We require the pressure that brings the lattice parameter a of CdS (zinc blende) to 5.673 Å (tolerance 0.010 Å). Runs were made with LAMMPS at the Stillinger-Weber level. Only the settings 0, 2, 4, 6 and 8 GPa are available for calculation.

A first calculation at 2 GPa yields 5.774 Å. The result stands too high, and pressure usually shortens the lattice parameters. On that basis 4 GPa is chosen next and gives 5.719 Å.

On a linear estimate the target lies at roughly 5.7 GPa, so the next run was at 6 GPa. It gives 5.668 Å. This meets the target of 5.673 Å within tolerance. The search is complete after three runs.